Goal: find the share of Si replaced by Sn at which the mean nearest-neighbour distance of TiSi3O8 (P3m1) reaches 1.7179 Å, within 0.0200 Å. Calculations with SevenNet-l3i5 in SevenNet 0.13.0 answer this. Runs are possible only at 0, 33.3, 66.7 and 100 %.

The first run, at 100 %, gives 1.8810 Å. 66.7 % comes next, because the first run, made at an extreme setting, gave too high a value and left settings on one side only. Result: 1.7484 Å. Not far enough yet. The next run, further along at 0 %, gives 1.6359 Å. Drawing a straight line through the last two results puts the target near 49 %. Next run at 33.3 %, the nearest available, gives 1.6638 Å. Neither 33.3 % nor 66.7 % is within the tolerance, although 1.7179 Å falls between their results and no available setting lies between them. Best: 66.7 %, 1.7484 Å. Interpolating linearly gives about 55 %.